Which of the crystals of space group Imm2 comes closest to the wanted effective electron mass

The search concerns 12 crystals of space group Imm2. The aim is to find one with an effective electron mass of 0.399 mₑ ± 0.030 mₑ, calculating the candidates one at a time with WC in SIESTA 5.4.2. Values of the band gap from earlier calculations are given below for all candidates.

| candidate | band gap (eV) |
|---|---|
| HfTi2SnO8 | 1.64 |
| LaLuAl2O6 | 4.31 |
| LaScAl2O6 | 3.67 |
| Zn5TeSeS3 | 1.24 |
| Al3Ga2As4P | 1.22 |
| Al5Sb4P | 0.71 |
| MgZn2Se3 | 1.69 |
| LaYAl2O6 | 4.06 |
| Cd3Te2Se | 0.54 |
| BaSrPb2O6 | 0.30 |
| Ga5As3P2 | 0.85 |
| ZrTi2SnO8 | 1.64 |

The choice is guided by earlier results for crystals of space group Imm2. In these, a larger band gap mostly accompanies a larger effective electron mass.

The calculation for HfTi2SnO8, the first candidate, yields 0.672 mₑ. A value above the target calls for a smaller band gap. The choice is Al5Sb4P, whose band gap is 0.71 eV, and its result is 0.399 mₑ. The search is complete. This crystal is the one that was looked for.